## Selecting from crystals of three elements by mean nearest-neighbour distance

Of 9 crystals of three elements, the aim was to identify one with a mean nearest-neighbour distance of 2.692 Å, to within 0.020 Å. The mean nearest-neighbour distance was obtained with MACE-MPA-0 in MACE 0.3.16, candidate by candidate.

Each candidate's mean atomic mass was available in advance and is shown in the table below.

\begin{tabular}{lrr}
\hline
candidate & structure & mean atomic mass (u) \\
\hline
Na2TiO3 & C2/c & 23.64 \\
Al4As3P & Pm & 45.46 \\
SiGeSn & Cm & 73.14 \\
Ca2PbO4 & Pbam & 50.19 \\
TaCrN & P4/nmm & 82.32 \\
Al2PN & Pmn2\_1 & 24.74 \\
NbSi5C6 & P3m1 & 25.45 \\
ZnCuO2 & Cm & 40.23 \\
Cu2AgPt & P2 & 107.51 \\
\hline
\end{tabular}

The choice was guided by earlier results for crystals of three elements, in which a higher mean atomic mass mostly went with a larger mean nearest-neighbour distance.

The search began with ZnCuO2, which gave 1.974 Å. This was too low, so a crystal with a higher mean atomic mass was tried next: Cu2AgPt, with a mean atomic mass of 107.51 u. It gave 2.686 Å. With this result the crystal being looked for had been found, after two runs.